### Setting the strain along [100] under uniaxial stress to reach a chosen transverse strain in Ge4SnTe5 (Cm)

The aim is to find the strain along [100] under uniaxial stress that gives Ge4SnTe5 (Cm) a transverse strain of -0.36 %, to within 0.07 %. We run calculations with PBEsol in VASP 6.6.1 to find it. Only the following settings are possible for the runs: -2, -1, +1 and +2 %.

At -1 %, the first run gives 0.23 %.

The result was too high, so the setting had to change. From physics, a crystal that is stretched in one direction usually shrinks across it. This points to +1 %, which gave -0.21 %.

Fitting a straight line to the last two runs, we expect the target at about +1.7 %. We run at +2 %, as close as we can get. The result is -0.40 %.

This result is within the tolerance. The search took three runs in total.